This search looks for the biaxial strain in the (001) plane that brings the volume per atom of KCdSb (P4/nmm) to 30.4 Å³, with a tolerance of 0.1 Å³, using PBEsol calculations run in VASP. The available settings for this search are -3, -2, -1 and 0 %, so the answer has to be taken from these alone.

The first run, at 0 %, gives 31.1 Å³.

With the value too high, the choice of the next setting follows from the fact that stretching a crystal usually gives it more volume. Accordingly, -1 % is tried next, and it yields 30.8 Å³.

From a straight line through the latest two values, the target falls at roughly -2.3 %. Running the nearest setting, -2 %, gives 30.4 Å³.

This is within the tolerance of the target, so the search ends here.